### A prescribed minimum direct gap for Al2Ga6AsP7 (P3m1) and the biaxial strain in the (0001) plane required to reach it

The aim is to find the biaxial strain in the (0001) plane that brings the minimum direct gap of Al2Ga6AsP7 (P3m1) to 1.041 eV, within 0.020 eV. This is done by a sequence of calculations with WC in GPAW. Relaxation of the crystal structures had been carried out with r2SCAN before the present calculations were made. The settings open to calculation are restricted to 0, +0.75, +1.5 and +2.25 %.

The search is begun at 0 %, where 1.268 eV is obtained.
A value that is too high was obtained in the first run, which used the end point of the range of settings. The remaining settings all lie on one side of it, and +0.75 % is taken next. It gives 1.152 eV.
If the last two runs are joined by a straight line, the target is reached at about +1.47 %. The nearest setting that can be used is +1.5 %, where the value is 1.046 eV.
The tolerance is thereby met, and no further runs are needed.

The following table records all of the runs described above, in chronological order.

```
strain (%)  minimum direct gap (eV)
0                             1.268
0.75                          1.152
1.5                           1.046
```